### Finding the pressure at which ZrHfSnO6 (P3m1) reaches a target band gap

We want the pressure at which ZrHfSnO6 (P3m1) has a band gap of 3.064 eV. A tolerance of 0.030 eV is allowed. The runs use PBE in Quantum ESPRESSO. Runs are possible only at 0, 5, 10 and 15 GPa.

First run: 0 GPa. Result: 2.436 eV. As the first run was made at an end of the range and fell short, there is just one direction left to explore. Trying 5 GPa gives 2.657 eV.

A straight line through the last two runs reaches the target at about 14.2 GPa. The nearest available setting is 15 GPa. It gives 3.047 eV. The tolerance is met, and no further run is needed.